Among 9 crystals of space group Fmm2 that contain ruthenium, we seek one whose formation energy equals 0.46 eV/atom within 0.06 eV/atom. The formation energy is computed with PBE in VASP 6.6.1, for a single candidate per run. For every candidate, the mean atomic mass is known beforehand. It is given in the following table.

```
candidate	mean atomic mass (u)
Sr2Ru2N3F3	47.64
NiAgRu	89.21
NiPdRu	88.73
Al12Ni2Rh6Ir3Ru	72.35
MnIrRuSn7	117.92
Al12Ni2Rh6IrRu3	64.75
NiCuRu	74.44
Ca2Ru2N3F3	38.13
Ba2Ru2N3F3	57.58
```

Earlier results for crystals of space group Fmm2 that contain ruthenium show that those with a higher mean atomic mass mostly have a higher formation energy. This guides the choice of the next candidate.

We begin with Ca2Ru2N3F3. Result: −1.27 eV/atom.

We are below the target and go to a higher mean atomic mass: the calculation for NiAgRu, with a mean atomic mass of 89.21 u, yields 0.43 eV/atom.

This value matches the target of 0.46 eV/atom, so the crystal is the one sought, and we stop here.